A search among films with (11-20) faces that contain nitrogen for a chosen ionisation energy

The task is to identify, from 9 films with (11-20) faces that contain nitrogen, a crystal whose ionisation energy equals 2.916 eV within 0.100 eV. I proceed candidate by candidate, calculating the ionisation energy with HSE06 in VASP. From earlier calculations, the band gap of each candidate is already known. I list these values in the following table.

```
candidate,crystal structure,film,band gap (eV)
AlBPN(11-20),P3m1,7.9 Å,2.6
GaBN2(11-20),P3m1,5.7 Å,3.2
CdCN2(11-20),R-3m,15.9 Å,3.3
Hf2CN4(11-20),P-3m1,7.0 Å,3.1
ZrZnN2(11-20),P3m1,9.8 Å,3.3
MgCN2(11-20),P6_3/mmc,8.1 Å,4.3
Mg3N2(11-20),R-3c,10.8 Å,1.4
AlBN2(11-20),R3m,7.1 Å,3.3
ScBN2(11-20),P3m1,9.1 Å,1.8
```

Earlier results for films with (11-20) faces that contain nitrogen show that those with a larger band gap mostly have a higher ionisation energy. I use this to guide the choice of the next candidate. A first calculation, for ZrZnN2(11-20), gives 4.866 eV. As the value is too high, I went on to ScBN2(11-20), whose band gap of 1.8 eV is smaller. The calculation gives 2.979 eV. I thus arrive at ScBN2(11-20), whose value of 2.979 eV meets the target of 2.916 eV.